Which of these 10 crystals that contain oxygen has a minimum direct gap of 3.70 eV, within 0.10 eV? The minimum direct gap is calculated for one candidate at a time with PBE+D3 in ABINIT. All structures had been relaxed with PBEsol before these calculations. The mean atomic mass of every candidate is already known and listed below.

```
candidate         structure  mean atomic mass (u)
KLi3GeO4                P-1                  21.8
LiH2BrO                Cmcm                  21.0
SiO2                   Ima2                  20.0
LiH2IO                 Cmcm                  30.4
GeO2                   Ima2                  34.9
AlGaO3                  R3m                  28.9
LaAlO3     cubic perovskite                  42.8
GaIn3O6                  R3                  51.0
CO2                    Ima2                  14.7
MgO               rock salt                  20.2
```

In earlier results for crystals that contain oxygen, the minimum direct gap was mostly smaller where the mean atomic mass was higher. This helps decide which candidate to try.

First up is GeO2, with a minimum direct gap of 3.82 eV. Since the result is too high, we turn to LaAlO3, which has a higher mean atomic mass (42.8 u). It gives 3.64 eV. Found it after two runs. The search ends.